I want to find which of the 12 films with (11-20) faces reaches an electron affinity of 5.0 eV, within 0.1 eV. To answer this I calculate one candidate at a time with LAK in VASP 6.6.1. Structural relaxation was done separately, with PBEsol, before the calculations reported here.

The table below lists the band gap of each candidate from earlier calculations.

```
candidate          crystal structure                    film  band gap (eV)
LiInTe2(11-20)                  P3m1                   9.0 Å          1.657
AlInP2(11-20)                    R3m                   8.0 Å          1.994
Mg2ZnCdS4(11-20)                R-3m                   3.7 Å          3.196
BeSiP2(11-20)                      –  11 Å, P at the surface          0.550
Cd5Te2SeS2(11-20)                R3m                   6.5 Å          1.988
CdPbTeSe(11-20)                 P3m1                   6.9 Å          1.902
AlGaInAs3(11-20)                P3m1                   8.2 Å          1.542
GeS(11-20)                       R3m                  22.6 Å          0.713
Al3Sb2As(11-20)                 P3m1                  10.6 Å          0.972
GaInP2(11-20)                    R3m                   8.0 Å          1.821
GaAlN2(11-20)                   P3m1                   9.4 Å          2.896
Ga4InP5(11-20)                   R3m                   5.9 Å          0.897
```

Earlier results for films with (11-20) faces show that those with a larger band gap mostly have a smaller electron affinity. This relation guides the choice among the candidates. For AlGaInAs3(11-20), the first candidate, I get 3.8 eV. That is too low, so the next candidate should have a smaller band gap. I chose BeSiP2(11-20), whose band gap is 0.550 eV. It gives 5.0 eV. This is the crystal I was looking for, so the search ends here.